The question is at which biaxial strain in the (110) plane the density of SiGeSn2O8 (I-4) reaches 6.340 g/cm³, within 0.010 g/cm³. I answered it with MACE-MPA-0+D3(BJ) calculations in MACE 0.3.16. You can't pick an arbitrary value here. Runs are possible only at -0.8, 0, +0.8 and +1.6 %.

The run at 0 % is the starting point, and it yields 6.309 g/cm³.

The value so far is too low. Since stretching a crystal usually lowers its density, the next setting to try is -0.8 %, and that gives 6.361 g/cm³. This is a case where the available settings are simply too coarse. The results for the neighbours -0.8 % and 0 % bracket 6.340 g/cm³, but neither is within tolerance. The nearest is -0.8 %, at 6.361 g/cm³. A straight-line interpolation between the two suggests about -0.48 %.